**Finding the strain along [001] under uniaxial stress at which TiTaNbN3 (Pmm2) reaches a target density**

Target: a density of 9.832 g/cm³ for TiTaNbN3 (Pmm2), within 0.010 g/cm³. Setting to vary: strain along [001] under uniaxial stress. Each value is calculated with PBEsol in VASP. Runs are possible only at -2, -1, 0, +1 and +2 %.

The search begins at 0 %, where the value is 9.784 g/cm³. The value so far is too low. Since stretching a crystal usually lowers its density, the next setting is -1 %. It gives 9.837 g/cm³. This is within the tolerance. The search ends after two runs. An exact value of 9.832 g/cm³ would need about -0.91 %, by interpolation between the runs.